This search covers 12 crystals of space group Cm that contain nitrogen. The target is a band gap of 3.51 eV, within 0.10 eV, calculated with SCAN in VASP for one candidate at a time. The structures used were those relaxed previously with r2SCAN, a separate method.

The mean atomic mass is already known for each candidate and is listed below.

```
candidate  mean atomic mass (u)
AlGa2B3N6                  23.6
InBN2                      38.4
Ga3InN4                    47.5
YScAl4N6                   27.2
Zr2HfMoN4                  64.1
YScIn2N4                   52.4
GaAl3N4                    25.8
HfNb5C3N3                  60.1
InAlN2                     42.5
Nb2V2N5                    39.7
VW3MoC4N                   76.0
Al2GaPN2                   30.4
```

The choice is guided by earlier results for crystals of space group Cm that contain nitrogen: in these, a higher mean atomic mass mostly accompanies a smaller band gap.

The calculation for HfNb5C3N3, the first candidate, gives a band gap of 0.00 eV.

The value lies below the target. The next candidate has a lower mean atomic mass: AlGa2B3N6, at 23.6 u, which gives 3.53 eV.

This crystal is the one sought, and the search ends here.